For Si3N4 (I-43d), the biaxial strain in the (001) plane is adjusted until the mean nearest-neighbour distance comes to 1.7552 Å, within 0.0005 Å. The mean nearest-neighbour distance is calculated with MACE-MPA-0 in MACE 0.3.16. Runs are available only at -1.5, -1, -0.5 and 0 %.

The search starts at -1.5 %. The result is 1.7452 Å. The last result was too low. The next setting was chosen on the side indicated by a known effect. That effect is that stretching a crystal usually moves its atoms apart. With -1 %, the value is 1.7483 Å. From a straight line through the last two runs, the target lies at about +0.11 %. At 0 %, the nearest setting, the result is 1.7550 Å. This is within the tolerance of the target, so the search stops.

Below is a table of all runs from this description, listed in order of execution.

```json
[
  {"strain (%)": -1.5, "mean nearest-neighbour distance (Å)": 1.7452},
  {"strain (%)": -1, "mean nearest-neighbour distance (Å)": 1.7483},
  {"strain (%)": 0, "mean nearest-neighbour distance (Å)": 1.7550}
]
```